I now ask what biaxial strain in the (001) plane brings the density of InP (zinc blende) to 4.825 g/cm³, allowing a tolerance of 0.007 g/cm³. To find out, I carried out a series of PBEsol calculations in the unnamed plane-wave code. Calculations are available only at the following settings: -1.2, 0, +1.2 and +2.4 %.

The run at 0 %, with which I began, gives 4.768 g/cm³. The value so far is too low. Since stretching a crystal usually lowers its density, I move to -1.2 %, which gives 4.821 g/cm³. This lies within the tolerance of the target, so I end the search here, after two runs.